The volume per atom of Zn2TeS (R3m) is to be brought to 23.467 Å³, within 0.009 Å³, by adjusting the strain along [0001] under uniaxial stress. All runs use PBEsol in VASP 6.6.1. The runs were restricted to -1.5, -1, -0.5 and 0 %, and no other settings can be evaluated.

The run at -1.5 % returns 23.298 Å³.
At this stage the result is too low. It is known that stretching a crystal usually gives it more volume. The search therefore moves to -0.5 %, where the value is 23.411 Å³.
A straight line through the last two runs reaches the target at about 0.00 %. The nearest available setting, 0 %, gives 23.468 Å³.
This lies within the tolerance, and the search ends here.